Adjusting biaxial strain in the (100) plane to reach a target density in Al5Ga3N8 (P-4)

This search looks for the biaxial strain in the (100) plane that brings the density of Al5Ga3N8 (P-4) to 4.46 g/cm³ within 0.01 g/cm³. All runs use PET-OMat-S in UPET. The available settings are -3.6, -2.4, -1.2 and 0 %, and runs at settings in between are not possible.

The search begins at -2.4 %, which gives 4.40 g/cm³.

So far the result is too low. It is known that stretching a crystal usually lowers its density. Following this, the search moves to -3.6 % and obtains 4.46 g/cm³. With this result inside the tolerance, no further runs are needed.